Here we want to know what biaxial strain in the (001) plane brings the mean nearest-neighbour distance of InN (rock salt) to 2.288 Å, within a tolerance of 0.003 Å. Each step is a calculation with PBEsol using VASP 6.6.1. In this tutorial, the only settings we can run are -2.4, -1.6, -0.8 and 0 %.

As a first run, we take 0 %. This gives 2.325 Å.

So far the value is too high. Since stretching a crystal usually moves its atoms apart, the next setting should lie on the side this points to, so we try -1.6 %. It gives 2.288 Å.

That is within the tolerance of the target, so the search is finished.